Among 14 crystals that contain gallium, the workflow seeks one with a maximum zone-centre phonon frequency without LO shift within 30.0 cm⁻¹ of 965.4 cm⁻¹, calculating the maximum zone-centre phonon frequency without LO shift with MACE-MPA-0 in MACE for one candidate at a time. Each candidate's bulk modulus, as obtained in earlier calculations, is given here.

```json
[
  {"candidate": "AlGa3SbN3", "structure": "P3m1", "bulk modulus (GPa)": 71.8},
  {"candidate": "AlGa4BP6", "structure": "Cm", "bulk modulus (GPa)": 81.7},
  {"candidate": "Ga5As4P", "structure": "R3m", "bulk modulus (GPa)": 68.8},
  {"candidate": "AlGa4Sb5", "structure": "I-4", "bulk modulus (GPa)": 50.1},
  {"candidate": "ScZrGa2", "structure": "Pmmm", "bulk modulus (GPa)": 90.8},
  {"candidate": "AlGa4As4P", "structure": "Imm2", "bulk modulus (GPa)": 72.6},
  {"candidate": "AlGaB2N4", "structure": "Cm", "bulk modulus (GPa)": 224.8},
  {"candidate": "GaSnBO4", "structure": "Pnma", "bulk modulus (GPa)": 70.5},
  {"candidate": "AlGaInAs3", "structure": "Cm", "bulk modulus (GPa)": 61.5},
  {"candidate": "AlGa3In4N8", "structure": "P-4", "bulk modulus (GPa)": 132.7},
  {"candidate": "Al4GaBiAs4", "structure": "R3m", "bulk modulus (GPa)": 68.9},
  {"candidate": "GaCuS2", "structure": "P3m1", "bulk modulus (GPa)": 67.1},
  {"candidate": "Mg2Ga3InO8", "structure": "R-3m", "bulk modulus (GPa)": 152.6},
  {"candidate": "Al2Ga3AsP4", "structure": "Cm", "bulk modulus (GPa)": 85.3}
]
```

The choice is guided by earlier results for crystals that contain gallium: a higher bulk modulus there mostly comes with a higher maximum zone-centre phonon frequency without LO shift.

Run 1: Al2Ga3AsP4, giving 418.8 cm⁻¹. Next, with a higher bulk modulus: Mg2Ga3InO8 (152.6 GPa), giving 631.6 cm⁻¹. Too low. A candidate with a higher bulk modulus is next, AlGaB2N4 (224.8 GPa), which gives 953.9 cm⁻¹. The search stops here, since this crystal matches 965.4 cm⁻¹.